**Which pressure gives Ni3Sn2S2 (R-3m) the wanted mean nearest-neighbour distance**

Runs with PBEsol in the unnamed plane-wave code determine at which pressure the mean nearest-neighbour distance of Ni3Sn2S2 (R-3m) equals 2.305 Å, within 0.001 Å. Our setup supports runs at 0, 2.5, 5 and 7.5 GPa only.

A first run at 7.5 GPa returns 2.290 Å. The value so far is too low. Since pressure usually brings the atoms closer together, the search moves to 2.5 GPa, which gives 2.306 Å. That is within the tolerance, which ends the search after two runs. Interpolated between the runs, exactly 2.305 Å lies at roughly 2.81 GPa.